We want the biaxial strain in the (100) plane at which Sr2SnO4 (I4/mmm) has a strain normal to the plane of 0.484 %, within 0.100 %. To find it, runs are made with PET-OMAD-S in UPET 0.3.1. A run may be requested at -2, -1, +1 and +2 %, but not at any other setting.

The search starts at +2 %. The result there is -0.995 %.

So far the result is too low. Given that a crystal that is stretched in a plane usually gets thinner across it, the setting on the side indicated is +1 %, and it yields -0.515 %.

The last two points, joined by a straight line, reach the target at about -1.1 %. The closest available setting, -1 %, gives 0.551 %.

Since this is close enough to 0.484 %, the search ends at this point.